To find the biaxial strain in the (001) plane at which Ba2TiSnO6 (P4mm) has a minimum direct gap of 2.680 eV (within 0.010 eV), I ran PBE calculations in VASP 6.6.1. The set of possible settings is fixed: -1, -0.5, 0, +0.5 and +1 %.

Starting at -1 %, the result is 2.934 eV. The opening run was at the limit of the settings and gave too high a value. All other settings are therefore on the same side, and -0.5 % came next. It returned 2.869 eV. Drawing a straight line through the last two results gives roughly +0.95 %. The next run is at +1 %, the nearest available setting, and gives 2.674 eV. That is within the tolerance, so the search stops here.